Searching crystals of space group R-3m for a target bulk modulus

The target is a bulk modulus of 44.91 GPa, within 8.00 GPa, and the candidates are 12 crystals of space group R-3m. Calculations with PBEsol in the unnamed code are run for one candidate after another. The table below lists the volume per atom of each candidate, taken from earlier calculations.

```json
[
  {"candidate": "Sc2AlInN4", "volume per atom (Å³)": 10.8},
  {"candidate": "HfZn3Al3", "volume per atom (Å³)": 17.6},
  {"candidate": "Bi4Se3", "volume per atom (Å³)": 29.6},
  {"candidate": "NiO", "volume per atom (Å³)": 8.7},
  {"candidate": "ScGaN2", "volume per atom (Å³)": 10.3},
  {"candidate": "NbAlC2", "volume per atom (Å³)": 10.3},
  {"candidate": "Al4CoIr2", "volume per atom (Å³)": 14.2},
  {"candidate": "SnN3", "volume per atom (Å³)": 10.9},
  {"candidate": "Nb2W3", "volume per atom (Å³)": 16.3},
  {"candidate": "Y4InAgHg2", "volume per atom (Å³)": 24.5},
  {"candidate": "InAuTe2", "volume per atom (Å³)": 25.8},
  {"candidate": "BaHgS2", "volume per atom (Å³)": 37.8}
]
```

Among crystals of space group R-3m, a larger volume per atom has mostly gone with a lower bulk modulus in earlier results. This trend guides the choice of candidates.

1. For the first candidate, SnN3, the calculation gives 105.67 GPa.
2. Since the value is too high, a candidate with a larger volume per atom is chosen next. This is HfZn3Al3, whose volume per atom is 17.6 Å³, and its result is 88.64 GPa.
3. From the last two points, a straight line predicts a volume per atom of roughly 34.8 Å³. The nearest remaining crystal is BaHgS2, with 37.8 Å³. It yields 27.54 GPa.
4. The last two results, joined by a straight line, meet the target at a volume per atom of about 32.1 Å³. Of the remaining crystals, Bi4Se3 (29.6 Å³) is closest. It gives 42.83 GPa.

This value matches 44.91 GPa within the tolerance, so this crystal is the one that was looked for.